The birefringence of ZnF2 (rutile) as a function of strain along [001] under uniaxial stress

The aim is to find the strain along [001] under uniaxial stress that brings the birefringence of ZnF2 (rutile) to 0.027, to within 0.001. Calculations use PBE in Quantum ESPRESSO 7.5. We can run at -3, -1.5, 0, +1.5 and +3 % only.

The first run, at +1.5 %, gives 0.038. This lies above the target. A second run at −1.5 % sets the direction and gives 0.031. From a straight line through the two latest results, the target should lie near −3.2 %. The closest setting, −3 %, gives 0.027. This lies within the tolerance of the target, so the search ends after three runs.